We search 10 crystals that contain ruthenium for one with a maximum zone-centre phonon frequency without LO shift of 427 cm⁻¹ within 9 cm⁻¹, calculating the maximum zone-centre phonon frequency without LO shift with PBEsol in the unnamed plane-wave code for one candidate at a time.

The following table gives the mean nearest-neighbour distance of each candidate as obtained in earlier calculations.

```
candidate            mean nearest-neighbour distance (Å)
TiTaAl2Ru4 (R-3m)                                   2.61
HfNbRu2N4 (P3m1)                                    2.02
PtRu5 (R32)                                         2.65
Al2CuRu (P4/mmm)                                    2.56
Fe2PtRu (P4/mmm)                                    2.55
VRuSi4 (P4/mmm)                                     2.48
Nb2CoRu (P4/mmm)                                    2.66
RuSi (P2_13)                                        2.38
MgRu2 (cubic Laves)                                 2.69
VFeRu2 (Heusler)                                    2.56
```

For crystals that contain ruthenium, earlier results link a larger mean nearest-neighbour distance to a lower maximum zone-centre phonon frequency without LO shift in most cases, which directs the search.

Starting with HfNbRu2N4, we find a maximum zone-centre phonon frequency without LO shift of 640 cm⁻¹. To bring the value down, we select RuSi, whose mean nearest-neighbour distance of 2.38 Å is larger, and obtain 445 cm⁻¹. The straight line through the last two results meets the target at a mean nearest-neighbour distance of about 2.41 Å, so VRuSi4, with 2.48 Å, comes next. It gives 424 cm⁻¹. The result identifies this crystal as the one sought.